**Searching crystals of two elements for a given volume per atom**

Question: which of 10 crystals of two elements has a volume per atom of 14.46 Å³, within 0.60 Å³? We calculate the volume per atom with PBEsol+D4 in VASP, one candidate at a time. The mean atomic mass is known for all candidates. Here it is:

```
candidate,structure,mean atomic mass (u)
PbSe,rock salt,143.1
MoSi2,I4/mmm,50.7
AuW,zinc blende,190.4
CaNi2,cubic Laves,52.5
GaGe,zinc blende,71.2
MnSb,NiAs type,88.3
SnO2,rutile,50.2
AlRu,CsCl type,64.0
CdS,P3m1,72.2
GaP,wurtzite,50.3
```

Earlier results for crystals of two elements show that those with a higher mean atomic mass mostly have a larger volume per atom. That guides the choice here. We start with SnO2, which gives 12.08 Å³. Too low, so we go to a higher mean atomic mass: GaGe (71.2 u), which gives 22.71 Å³. A linear estimate puts the required mean atomic mass at about 54.9 u. Among the remaining crystals CaNi2, at 52.5 u, is nearest. Its result is 14.48 Å³. This is the crystal that was sought, with a value matching 14.46 Å³.